Tuning the mean nearest-neighbour distance of ZnAg2SiSe4 (I-4) by thickness of a film with (100) faces

To establish the thickness of a film with (100) faces that gives ZnAg2SiSe4 (I-4) a mean nearest-neighbour distance of 2.369 Å, within 0.002 Å, a series of PBE calculations is run in VASP 6.6.1. Calculations are available only at 6, 9, 12 and 15 Å.

A first calculation at 12 Å yields 2.382 Å. This is above the target. As a single run does not show which direction to take, a second run is made at 9 Å. It gives 2.369 Å. This lies within the tolerance, and no further runs are required.